Task: find the biaxial strain in the (100) plane at which Zr2HfTiO8 (Pm) has a minimum direct gap of 3.13 eV ± 0.01 eV, using PBEsol in GPAW. Only -2.25, -1.5, -0.75 and 0 % are available as settings for the runs.

We start at 0 % and obtain 3.07 eV. An extreme setting was tried first. Its result falls short of the target, which leaves settings on one side only. Next: -0.75 %, with 3.10 eV.

From a straight line through the last two points, the target lies at about -1.50 %. At -1.5 %, the nearest available setting, the run gives 3.13 eV. The result is close enough to 3.13 eV, and the search ends here.